**Effective hole mass of Cs3Sb (Fm-3m) as a function of pressure**

For Cs3Sb (Fm-3m), the pressure is to be found at which the effective hole mass equals 0.57 mₑ to within 0.01 mₑ. The question is answered by calculations with PBEsol, using GPAW. No settings other than 0, 0.5, 1, 1.5 and 2 GPa were considered in the calculations.

First, a run at 0 GPa is performed, giving 0.65 mₑ.
The extreme setting used first gave too high a value. Consequently, only the settings on one side were left to be tried, and the run with 1 GPa followed, yielding 0.59 mₑ.
The target is estimated at about 1.33 GPa by a straight line through the two latest runs. The nearest setting that can be used is 1.5 GPa, and it gives 0.57 mₑ.
The deviation from the target is within the tolerance. The search was therefore closed.